This section describes how I searched for the biaxial strain in the (11-20) plane at which the volume per atom of MgTe (wurtzite) equals 34.12 Å³ within 0.06 Å³, with calculations at the r2SCAN+rVV10 level in VASP 6.6.1. Only 0, +0.8, +1.6 and +2.4 % can be used as settings.

Starting at 0 %, I obtain 33.39 Å³.

The value so far is too low. Since stretching a crystal usually gives it more volume, I moved to +0.8 %, which gave 33.66 Å³.

A linear estimate from the last two points gives about +2.16 %, so I chose the nearest available setting, +2.4 %. This yields 34.24 Å³.

With the target between the values at +0.8 % and +2.4 %, I chose +1.6 %, which lies between these settings, and obtained 33.94 Å³.

No available setting meets the tolerance. The target of 34.12 Å³ lies between the results for +1.6 % and +2.4 %, which are neighbouring settings, but neither is close enough. The closer of the two is +2.4 %, with 34.24 Å³. A straight line between the two results reaches the target at about +2.08 %.